## A search of crystals of space group I-4 for a specified transverse speed of sound

Using Stillinger-Weber in LAMMPS, we compute the transverse speed of sound of 9 crystals of space group I-4 one by one until a candidate reaches 2.099 km/s within 0.030 km/s.

We list the mean nearest-neighbour distance of all candidates, taken from earlier calculations, in the table below.

```json
[
  {"candidate": "Zn5Te4Se", "mean nearest-neighbour distance (Å)": 2.5551},
  {"candidate": "ZnHg4Te4Se", "mean nearest-neighbour distance (Å)": 2.6478},
  {"candidate": "CdHg4Te4Se", "mean nearest-neighbour distance (Å)": 2.7235},
  {"candidate": "Zn2CdHgTe4", "mean nearest-neighbour distance (Å)": 2.6884},
  {"candidate": "Cd5Te4Se", "mean nearest-neighbour distance (Å)": 2.7193},
  {"candidate": "Zn4HgTe5", "mean nearest-neighbour distance (Å)": 2.6570},
  {"candidate": "Hg5Te4Se", "mean nearest-neighbour distance (Å)": 2.7205},
  {"candidate": "Cd4HgTe5", "mean nearest-neighbour distance (Å)": 2.8015},
  {"candidate": "Cd4TeSeS2", "mean nearest-neighbour distance (Å)": 2.5838}
]
```

The choice of candidates follows a trend seen in earlier results for crystals of space group I-4. In these, a larger mean nearest-neighbour distance usually comes with a lower transverse speed of sound.

For Cd4HgTe5, the first candidate, the calculation gives 1.724 km/s. To bring the value up, we move to Hg5Te4Se, which has a smaller mean nearest-neighbour distance (2.7205 Å). Its result is 1.363 km/s. Against expectation, the result for Hg5Te4Se is further from the target, so the mean nearest-neighbour distance gives only partial guidance. We keep searching. To bring the value up, we move to Zn5Te4Se, which has a smaller mean nearest-neighbour distance (2.5551 Å). Its result is 2.096 km/s. This crystal fulfils the criterion, which concludes the search.